Protocol: selecting one of the films that contain arsenic by its electron affinity

Which of 11 films that contain arsenic has an electron affinity of 4.92 eV, within 0.04 eV? I calculate the electron affinity candidate by candidate with r2SCAN+D3(BJ)-ATM in the unnamed plane-wave code.

Before starting, I collect the known mean nearest-neighbour distance of each candidate from earlier calculations in a table.

| candidate | crystal structure | film | mean nearest-neighbour distance (Å) |
|---|---|---|---|
| CdGeAs2(110) | I-42d | 8.4 Å | 2.46 |
| In2AgAsSe2(100) | I-4m2 | 4.3 Å | 2.54 |
| AlGaIn4As6(010) | Cm | 18.9 Å | 2.51 |
| Ag3AsS4(100) | Pmn2_1 | 11.6 Å | 2.30 |
| Ga2BSbAs2(11-20) | P3m1 | 5.8 Å | 2.27 |
| Sr2ZnAsP(110) | Cmc2_1 | 4.1 Å | 2.57 |
| In4AsP3(11-20) | P3m1 | 4.2 Å | 2.50 |
| AlGa3As2P2(010) | Cm | 7.9 Å | 2.35 |
| BaCd2As2(10-11) | P-3m1 | 13.9 Å | 2.80 |
| Ga2InAs3(100) | Imm2 | 8.2 Å | 2.46 |
| Nb2AsP(010) | Pc | 9.6 Å | 2.50 |

For films that contain arsenic, earlier results show the mean nearest-neighbour distance and the electron affinity mostly moving in opposite directions: a larger mean nearest-neighbour distance, a smaller electron affinity. I choose the candidates with this in mind. My first calculation is for In2AgAsSe2(100). It gives 4.17 eV. The value is below the target. I move to AlGa3As2P2(010), whose mean nearest-neighbour distance is smaller (2.35 Å), and obtain 4.07 eV. The result for AlGa3As2P2(010) moved away from the target, against the rule of thumb. The mean nearest-neighbour distance is clearly not all that counts. I continue the search. Since the result falls short of the target, I choose Ga2BSbAs2(11-20), with a smaller mean nearest-neighbour distance of 2.27 Å. It yields 4.90 eV. The result is close enough to 4.92 eV, so this crystal is my answer.